We look for the thickness of a film with (100) faces at which ZrSiO4 (I-4m2) has a band gap of 5.61 eV. A deviation of up to 0.06 eV is accepted. Each run is an HSE06@PBE calculation with GPAW. The geometries come from an earlier relaxation with PBEsol. Only the settings 3.7, 5.6, 7.4 and 9.3 Å are available for runs.

At 7.4 Å, the first calculation gives 4.91 eV.

We are below the target. With one point the direction is unclear, so the next run is at 3.7 Å. It yields 5.59 eV.

That is within the tolerance of the target. The search ends here.